The electron affinity of 12 films with (100) faces is not yet known. One with 4.22 eV, within 0.10 eV, is wanted. They are calculated one at a time with LDA in VASP 6.6.1. The table below gives the band gap of each candidate, taken from earlier calculations.

```
candidate       crystal structure    film  band gap (eV)
ZrHfO4(100)                  Pmmn   5.3 Å          2.438
Sr2HfTiO6(100)               I4/m  11.1 Å          3.034
Zn5TeS4(100)                I-4m2   7.7 Å          1.380
Li3ICl2(100)               I4/mmm   7.8 Å          3.110
CeO2(100)                I4_1/amd   6.4 Å          1.643
GaTlSe2(100)               I4/mcm   3.9 Å          0.890
Au4S3O3(100)                   C2  17.1 Å          0.227
HfTiO4(100)               P-42_1m   9.3 Å          2.985
Bi2Se3(100)                  Pnma  11.6 Å          0.890
Al2O3(100)                   C2/m  22.7 Å          4.435
Al2InAs3(100)               I-4m2   8.2 Å          0.961
Ga3Sb2As(100)               I-4m2   8.4 Å          0.390
```

The candidates are films with (100) faces. In earlier results for such crystals, a larger band gap mostly went with a smaller electron affinity. This rule guides the search.

CeO2(100) goes first and gives 3.70 eV. That is too low. The next candidate has a smaller band gap. It is Bi2Se3(100), at 0.890 eV, and it gives 4.52 eV. By a straight line through the last two results, the target lies near a band gap of 1.165 eV. Al2InAs3(100) comes closest among the rest (0.961 eV) and gives 4.38 eV. The result lies above the target. Next is Zn5TeS4(100), with a larger band gap of 1.380 eV. It gives 3.80 eV. The search ends without a match. The results so far and the rule behind the search put the wanted band gap between 0.961 eV and 1.380 eV. No untried candidate falls in that range. The closest result was for Al2InAs3(100), at 4.38 eV.